Here we search 12 crystals with the Heusler structure for a maximum atomic spin moment of 2.335 μB, to within 0.070 μB. Each candidate is calculated in turn with LDA, using Quantum ESPRESSO 7.5. Here is the mean nearest-neighbour distance for each candidate, taken from earlier calculations.

| candidate | mean nearest-neighbour distance (Å) |
|---|---|
| VMn2Al | 2.4579 |
| MnCrGe2 | 2.5137 |
| AlCo2Ru | 2.4733 |
| MnCo2Si | 2.3839 |
| MnAlFe2 | 2.3994 |
| MnFe2Ge | 2.4072 |
| FeCo2Si | 2.3762 |
| Ir2SiGe | 2.6008 |
| CrCo2Si | 2.3881 |
| MnFe2Si | 2.3682 |
| VCo2Si | 2.4000 |
| VAlCo2 | 2.4338 |

Among crystals with the Heusler structure, a larger mean nearest-neighbour distance has mostly gone with a smaller maximum atomic spin moment in earlier results. That is used here to pick candidates.

We start with MnAlFe2. Its maximum atomic spin moment comes out at 1.969 μB. Too low, so the next pick has a smaller mean nearest-neighbour distance. That is MnFe2Si, at 2.3682 Å, and it comes out at 2.278 μB. This is the crystal we were looking for, found after two runs.